Searching crystals that contain magnesium for a wanted volume per atom

Let's search 11 crystals that contain magnesium for one whose volume per atom comes to 10.65 Å³, within 0.70 Å³, calculating one candidate at a time with PBE in VASP 6.6.1.

Each candidate comes with a known mean atomic mass:

```
candidate             mean atomic mass (u)
MgPb (P4/mmm)                          116
Mg2GeSnO6 (R3)                          34
Mg2Cd4SeS5 (P3m1)                       61
MgF2 (Pa-3)                             21
MgInPd2 (Heusler)                       88
MgCdTe2 (Cm)                            98
MgNiO2 (R-3m)                           29
Mg2ZnCdAgAu (P3m1)                      89
SrMgTeO (Cmcm)                          64
MgZn4Cr (P6_3mc)                        56
Ba3Mg2Hf3Sb10 (Amm2)                   123
```

Here is what guides the choice: among crystals that contain magnesium, a higher mean atomic mass mostly goes with a larger volume per atom, going by earlier results. Our first calculation is for MgPb, which comes to 26.43 Å³. That is too high, so a crystal with a lower mean atomic mass comes next: MgZn4Cr, with a mean atomic mass of 56 u. It gives 15.60 Å³. Taking a straight line through the last two results, the target lands at a mean atomic mass near 29 u, so we try MgNiO2, at 29 u, and get 9.44 Å³. A straight line through the last two results puts the target at a mean atomic mass of about 34 u. Of the candidates left, Mg2GeSnO6 is nearest, at 34 u, and gives 10.69 Å³. So this is the crystal we were looking for.